# Tuning the volume per atom of NaLaHf2O6 (I-42m) by strain along [001] under uniaxial stress

This search concerned the strain along [001] under uniaxial stress needed for NaLaHf2O6 (I-42m) to reach a volume per atom of 13.56 Å³, within 0.01 Å³. The volume per atom was calculated with SevenNet-l3i5, using SevenNet 0.13.0. Runs were possible at -1, 0, +1 and +2 % and at no intermediate or further settings.

The first run, at −1 %, gave 13.44 Å³.

The value so far was too low. Since stretching a crystal usually gives it more volume, the next run used +1 %, which gave 13.56 Å³. This was within the tolerance, and the search ended there.